# Finding the strain along [0001] under uniaxial stress that gives MgSiO3 (R-3) the wanted uniaxial stress

Here the target is a uniaxial stress of 4.3 GPa for MgSiO3 (R-3), within 0.6 GPa, and the quantity we vary is the strain along [0001] under uniaxial stress. Calculations are done with PBEsol in the unnamed plane-wave code. Keep in mind that calculations are available only at -2, -1, +1 and +2 %, so the answer has to be one of these settings.

A first run at +2 % gives 6.3 GPa. So far the result is too high. Recall that more stretching needs more tensile stress. Following that, we try -1 % next and obtain -3.3 GPa. From the last two runs, a linear estimate gives roughly +1.4 %. The closest available choice is +1 %, where we find 3.2 GPa. No setting meets the tolerance. The target of 4.3 GPa lies between the results for +1 % and +2 %, which are neighbouring settings, but neither result is close enough. The closer of the two is +1 %, with 3.2 GPa. A straight line between the two results reaches 4.3 GPa at about +1.4 %.